Which of 9 crystals of space group P-6 has a mean nearest-neighbour distance of 2.7566 Å, within 0.0200 Å? We calculate the mean nearest-neighbour distance one candidate at a time with PET-OMat-S in UPET 0.3.1.

The candidates and their known mean atomic masses:

```
candidate	mean atomic mass (u)
Si3Pb3N8	58.42
Y2Ni12As7	66.98
Ru4GePb	114.02
HfMoN2	75.61
Pd3W3SiGe2	116.01
CdW6PbSe6	135.46
Pd6SiGe2	90.21
Ni3Pd3Si2Ge	69.35
Cr6SiSnB	52.18
```

Earlier results for crystals of space group P-6 show that those with a higher mean atomic mass mostly have a larger mean nearest-neighbour distance. We use this to guide the choice.

We start with Pd3W3SiGe2, which gives 2.4904 Å. The result falls short of the target. Next comes CdW6PbSe6, whose mean atomic mass is higher at 135.46 u, and it yields 2.7505 Å. That matches the target 2.7566 Å within the tolerance, and the search stops at this crystal after two runs.